This search runs through 13 crystals that contain platinum one by one. It stops at a volume per atom of 20.335 Å³, within 0.200 Å³. All calculations use PBE+D3(BJ) in the unnamed plane-wave code. For every candidate, the mean atomic mass is already known:

```
candidate,mean atomic mass (u)
NbPt3Se7S (Pm),105.25
HgPtSb3 (I4mm),152.19
PtTe2 (CdI2 type),150.09
VPt3Se7S (P3m1),101.75
VPtS4 (P2/m),62.38
ZrPtSe4 (P2/m),100.36
PtWTe2S2 (P-6m2),116.37
PtWS4 (P2/m),84.53
PtSnSe2S2 (P2/m),89.31
Pt3Te4Se2 (C2/m),139.29
PtTeS (P3m1),118.25
PtMoSe4 (P-6m2),101.15
Pt3SnSe7S (Pm),107.40
```

Earlier results for crystals that contain platinum show a trend. Those with a higher mean atomic mass mostly have a larger volume per atom. This guides the choice.

1. First up: HgPtSb3, with a calculated volume per atom of 23.013 Å³.
2. That is too high. The next candidate has a lower mean atomic mass: PtWTe2S2, at 116.37 u. It gives 20.997 Å³.
3. Linear estimate for the mean atomic mass: about 104.61 u. Nearest remaining candidate: NbPt3Se7S, at 105.25 u. Result: 20.383 Å³.

This crystal fits the requirement. No further candidates are needed.